# Search over strain along [0001] under uniaxial stress for a given volume per atom of Al2GaInO6 (R3)

For Al2GaInO6 (R3), the volume per atom depends on the strain along [0001] under uniaxial stress. Runs with r2SCAN in VASP find the strain along [0001] under uniaxial stress that gives 9.900 Å³, within 0.010 Å³. Only the settings -2, -1, 0, +1 and +2 % can be computed.

The first run, at 0 %, gives 9.782 Å³. The value so far is too low. Since stretching a crystal usually gives it more volume, the next setting is +1 %. It gives 9.839 Å³. From the last two runs, a straight line puts the target at about +2.1 %. At +2 %, the closest setting, the run gives 9.897 Å³. The target 9.900 Å³ is met within the tolerance. The search ends here.